To find the biaxial strain in the (0001) plane that brings the volume per atom of Sc2Te2Se (P-6m2) to 30.03 Å³ (within 0.10 Å³), a series of PET-OMAD-S calculations was run in UPET. Runs are available only at -2, -1, 0, +1 and +2 %.

First, at 0 %: 29.48 Å³. The value so far is too low. Since stretching a crystal usually gives it more volume, the next run moves to +2 %, which gives 30.57 Å³. From the last two points, a linear estimate places the target at about +1.0 %. The run at +1 %, the closest setting, returns 30.02 Å³. The result meets the target (30.03 Å³) within tolerance. Search complete.